For GaTe (P6_3/mmc), the question is which pressure brings the change in volume per atom to -6.299 %, within 0.500 %. Runs with r2SCAN+D3(BJ) in VASP settle it. We are restricted to the settings 2, 4, 6 and 8 GPa, since these are the only ones for which calculations can be run.

A first calculation at 4 GPa yields -10.421 %. The result falls short of the target. One run cannot show the direction, so we try 6 GPa as well and obtain -13.558 %.

The last two runs, joined by a straight line, point to roughly 1.4 GPa. At 2 GPa, the nearest available setting, the result is -6.388 %. This is close enough to the target, and no further run is needed.

All runs discussed so far are collected in the following table, in the order in which they were carried out.

| pressure (GPa) | change in volume (%) |
|---|---|
| 4 | -10.421 |
| 6 | -13.558 |
| 2 | -6.388 |